Locating the biaxial strain in the (001) plane at which ZnRh2O4 (spinel) reaches a target in-plane stress

Calculations with CHGNet 0.3.0 in the chgnet package determine the biaxial strain in the (001) plane at which ZnRh2O4 (spinel) has an in-plane stress of 2.8 GPa, to within 0.3 GPa. Runs are available only at -2, -1, +1 and +2 %.

First run, at -2 %: -2.8 GPa. The result so far is too low, and more stretching needs more tensile stress. This points to +1 %, which gives 1.2 GPa. By a linear estimate the target lies at about +2.2 %. The next run is at the nearest available setting, +2 %: 2.8 GPa. The target was 2.8 GPa. This result is within tolerance, and the search stops here.